### A chosen elastic constant C12 sought among crystals of the Cu3Au type that contain lead

Sought among 8 crystals of the Cu3Au type that contain lead: an elastic constant C12 of 28 GPa, within 1 GPa. Candidates are calculated one at a time with MACE-MPA-0 in MACE. Each candidate's mean nearest-neighbour distance is already known from earlier calculations:

| candidate | mean nearest-neighbour distance (Å) |
|---|---|
| MgPb3 | 3.461 |
| LaPb3 | 3.506 |
| YPb3 | 3.454 |
| SrPb3 | 3.568 |
| CaPb3 | 3.501 |
| La3Pb | 3.589 |
| NaPb3 | 3.481 |
| AgPb3 | 3.421 |

For crystals of the Cu3Au type that contain lead, earlier results link a larger mean nearest-neighbour distance mostly to a lower elastic constant C12. The choice of candidates follows this.

The first candidate, YPb3, gives 43 GPa. The value is above the target, so the next candidate has a larger mean nearest-neighbour distance. This is SrPb3 (3.568 Å), which gives 23 GPa. Below the target, so a smaller mean nearest-neighbour distance is tried next. CaPb3, at 3.501 Å, gives 28 GPa. Match found after three runs: this crystal meets 28 GPa within tolerance.